# Strain along [010] under uniaxial stress needed for ZnCdSeS (Pm) to reach a target transverse strain

For ZnCdSeS (Pm), the strain along [010] under uniaxial stress was sought at which the transverse strain equalled 0.270 % to within 0.050 %. All runs used Stillinger-Weber in LAMMPS 22 Jul 2025. The available runs covered -2, -1, +1 and +2 %, and nothing in between or beyond.

The starting point was +1 %. The result was -0.272 %. The last result was too low. The next setting, -1 %, was chosen on the side indicated by the fact that a crystal that is stretched in one direction usually shrinks across it. It gave 0.271 %. This was within the tolerance, and the search ended after two runs.